Calculations with AM05, performed in VASP 6.6.1, were used to establish at which pressure the mean nearest-neighbour distance of AgPbAs (P4_2/mmc) came to 2.568 Å within a tolerance of 0.003 Å. The calculations were restricted to 0, 1.5, 3 and 6 GPa, and no other settings were available.

At 0 GPa, the initial calculation yielded 2.628 Å. The current value was too high, and because pressure usually brings the atoms closer together, the search turned to the side this implied. At 1.5 GPa the result was 2.610 Å. From a linear estimate based on the last two runs, the target was expected at about 5.0 GPa. The next run, at 6 GPa, gave 2.568 Å. The value was within the tolerance, so the search concluded after three runs.